Selection of a crystal with a given minimum direct gap from crystals of space group Cm

Sought is a crystal among 10 crystals of space group Cm whose minimum direct gap is 0.69 eV (within 0.07 eV). Candidates are calculated one after the other with PBEsol, using VASP 6.6.1.

For each candidate, the mean atomic mass is known beforehand. These values are listed here.

```
candidate    mean atomic mass (u)
Mg3Zn3Se2S4                    46
Na3Cu5O4                       38
Sc3AlB2N6                      22
AlGaIn2N4                      48
Al2In2As3P                     67
AlGa4BP6                       42
Ga5As4P                        68
MgCd2HgTe4                    120
Y2SiGeO7                       36
Ca5CdO6                        34
```

Previous calculations on crystals of space group Cm mostly show a smaller minimum direct gap for those with a higher mean atomic mass. The search was guided accordingly.

1. A first calculation for Na3Cu5O4 yields 0.86 eV.
2. Too high a value is found, so the search moves to a higher mean atomic mass. For Mg3Zn3Se2S4, with 46 u, 1.58 eV is obtained.
3. For Mg3Zn3Se2S4, the value moved away from the target, contrary to the rule of thumb. The mean atomic mass is therefore not the only factor, and the search goes on. Since the value is too high, a higher mean atomic mass is looked for. Al2In2As3P (67 u) is chosen and gives 0.82 eV.
4. Following a straight line through the last two results, a mean atomic mass of about 71 u should fit. Ga5As4P, with 68 u, is the nearest remaining and gives 0.68 eV.

This crystal matches the target of 0.69 eV within the tolerance and is taken as the result of the search.